At which biaxial strain in the (100) plane does the density of Si2C (C2/m) come to 2.85 g/cm³, within 0.01 g/cm³? I settle this with PBE calculations in VASP 6.6.1. I can run the calculations only at the following settings: -2.4, -1.6, -0.8 and 0 %.

The first run, at -2.4 %, gives 2.91 g/cm³. The result so far is too high. Since stretching a crystal usually lowers its density, I move to -1.6 %, which gives 2.88 g/cm³.

From a straight line through the last two results, I expect the target near -0.80 %. At -0.8 %, the nearest setting I can use, the result is 2.85 g/cm³. This is within the tolerance, so I stop here.

Below, the runs described in this protocol are given in the order in which I made them.

| strain (%) | density (g/cm³) |
|---|---|
| -2.4 | 2.91 |
| -1.6 | 2.88 |
| -0.8 | 2.85 |